Screening crystals that contain oxygen by band gap

The question is which of 9 crystals that contain oxygen reaches a band gap of 3.83 eV, within 0.07 eV. I compute the candidates one by one with LDA in SIESTA 5.4.2. For each candidate, the formation energy is available from earlier calculations:

| candidate | formation energy (eV/atom) |
|---|---|
| PbTiO3 (cubic perovskite) | -2.763 |
| ZrHfTiGeO8 (I-4) | -3.368 |
| Pb3P2O8 (R-3m) | -2.168 |
| ZrO2 (I4_1/amd) | -3.847 |
| BaHf2SnO6 (Pmm2) | -3.406 |
| Li2TaNbO6 (R-3) | -3.140 |
| Li2Nb2PbO7 (I4/mmm) | -2.712 |
| AlInO3 (R-3c) | -2.676 |
| LiFeNO4 (Pnma) | -1.230 |

Earlier results for crystals that contain oxygen show that those with a higher formation energy mostly have a smaller band gap. I used this to choose among the candidates. The first candidate is AlInO3, with a band gap of 2.24 eV. The result is too low. I move to a lower formation energy and try ZrO2 (-3.847 eV/atom), which gives 3.81 eV. It matches the target of 3.83 eV, so the search ends with this crystal.